Using UPET and PET-OMat-S, the bulk modulus of 12 crystals that contain palladium is calculated one candidate at a time until a value of 158.92 GPa within 2.00 GPa is found.

The volume per atom of each candidate is known from earlier calculations and is listed below.

| candidate | volume per atom (Å³) |
|---|---|
| MnNiPdPt (Pmmm) | 13.88 |
| HgPd (P4/mmm) | 18.10 |
| Co2PdRuGe4 (Pm) | 14.61 |
| Ti3Ga2Pd3B (Amm2) | 14.59 |
| Pd6Te5Se (R32) | 21.50 |
| CoPd3Si4 (Pm) | 14.18 |
| Ni3PdSi4 (Pm) | 12.87 |
| PdPtGe (P-62m) | 15.76 |
| CrPd3Pt (Cm) | 14.91 |
| Ti3CoPd2Ge3 (Amm2) | 15.17 |
| Ni4Pd3SiGe4 (I4mm) | 14.09 |
| ScZrPd4 (F-43m) | 17.48 |

Among crystals that contain palladium, a larger volume per atom has mostly gone with a lower bulk modulus in earlier results. The choice of candidate is guided by this.

The search starts with Pd6Te5Se, which gives 92.90 GPa. A smaller volume per atom is sought because the last value is too low. The candidate Ni4Pd3SiGe4 (14.09 Å³) is taken and gives 142.55 GPa. As the last value lies below the target, Ni3PdSi4, with a smaller volume per atom of 12.87 Å³, follows. It yields 158.06 GPa. The target of 158.92 GPa is met, so this is the crystal that was looked for.